At what strain along [0001] under uniaxial stress does the volume per atom of CeGa2PbO6 (R32) reach 11.96 Å³ within 0.01 Å³? Runs with PBE in VASP settle this. Calculations are available only at -2.25, -1.5, -0.75 and 0 %, so the answer must be chosen from these settings.

At 0 %, the starting point, the result is 12.11 Å³.

It is known that stretching a crystal usually gives it more volume. The present value is too high, so the search moves to -1.5 % and obtains 12.01 Å³.

A linear estimate from the last two results puts the target at about -2.25 %, so the run is made at -2.25 %, the closest setting available, and gives 11.96 Å³.

This meets the target of 11.96 Å³ within the tolerance, and no further runs are needed.